The surface energy of ZrN (rock salt) as a function of thickness of a film with (110) faces

The question here is which thickness of a film with (110) faces gives ZrN (rock salt) a surface energy of 2.957 J/m², within 0.003 J/m², and we settled it with PBEsol calculations in Quantum ESPRESSO 7.5. The available runs are restricted to 4.8, 6.4, 8.1 and 9.7 Å, and intermediate settings were not computed.

A first calculation at 8.1 Å yields 2.951 J/m². As the result is too low and the direction is not yet known, a second run at 6.4 Å followed, giving 2.958 J/m². The target, 2.957 J/m², is thus reached within the tolerance after two runs, and the search ends.